The task: find the share of Mg replaced by Cd at which MgZnO2 (P-4m2) has a mean nearest-neighbour distance of 1.9903 Å, give or take 0.0040 Å. Each trial is a PBE calculation run in the unnamed plane-wave code. Keep in mind that results can be obtained for 0, 33.3, 66.7 and 100 % only, so those are the settings we can check.

Run one is at 33.3 % and yields 2.0063 Å.

We are above the target and need a second point to find the direction. At 0 %, the result is 1.9913 Å.

The result falls within the tolerance, so the search is finished after two runs.